## Which of the crystals of space group Imm2 has the wanted longitudinal speed of sound: work so far

The question is which of 9 crystals of space group Imm2 has a longitudinal speed of sound of 6.6 km/s, within 0.1 km/s. We calculate the longitudinal speed of sound with PBEsol in VASP, one candidate at a time. Below is the mean atomic mass of each candidate, which is available before any of the new calculations.

| candidate | mean atomic mass (u) |
|---|---|
| Ga2In3P5 | 63.88 |
| Ga2InP3 | 57.86 |
| AlGa4As4P | 63.65 |
| Ga2InSb3 | 103.26 |
| Mg4H3F5 | 16.27 |
| Ga2InAs3 | 79.84 |
| Al2GaSb2P | 66.36 |
| Hf4NbC3N2 | 87.09 |
| Ga2InN3 | 49.38 |

We let earlier results guide the search. For crystals of space group Imm2, those with a higher mean atomic mass have mostly shown a lower longitudinal speed of sound. The search begins with Ga2InAs3, with a longitudinal speed of sound of 4.5 km/s. Too low. We therefore moved to a lower mean atomic mass and took Ga2InN3, with 49.38 u. It yields 6.6 km/s. This crystal meets the target within the tolerance, so no further candidates were needed after two runs.